Calculations with LDA in Quantum ESPRESSO are used to find the thickness of a film with (001) faces for which Al2O3 (C2/m) attains a mean nearest-neighbour distance of 1.765 Å, to within 0.001 Å. The settings considered here are restricted to 5.4, 10.9, 16.3 and 21.7 Å.

An initial run is made at 5.4 Å and results in 1.739 Å. The first calculation used the setting at one end of the range and gave a value below the target. The search was accordingly restricted to the remaining side, where 16.3 Å yielded 1.761 Å.

The previous step fell short in the right direction. The next run is therefore made at 21.7 Å, giving 1.766 Å. The search ends at 21.7 Å, which gives 1.766 Å and satisfies the target, after three runs.